Calculations with LDA in SIESTA are made for one candidate at a time to find which of 12 crystals of space group Cm has a minimum direct gap of 0.7 eV to within 0.1 eV. All structures were first relaxed with PBEsol and then used as input. The table below gives the mean atomic mass of every candidate, known in advance.

```
candidate    mean atomic mass (u)
Mg2Al3GaO8                   23.4
Mg5ZnO6                      23.6
Ga3AlN4                      36.5
Ge4SnTe5                    104.7
Al2GaIn2As5                  72.8
GaIn3P4                      67.3
MgZn3O4                      35.6
Mg4Zn3O7                     29.0
GaAl3N4                      25.8
Cd7HgS8                      77.7
ZnCd3Se2S2                   78.1
ZnCd2HgS4                    77.4
```

Earlier results for crystals of space group Cm show that those with a higher mean atomic mass mostly have a smaller minimum direct gap. This guides the choice of candidates.

First candidate: MgZn3O4. Calculated minimum direct gap: 1.5 eV. Since the result is above target, GaIn3P4 is chosen for its higher mean atomic mass of 67.3 u. It gives 0.6 eV. The search ends here with this crystal. Total: two runs.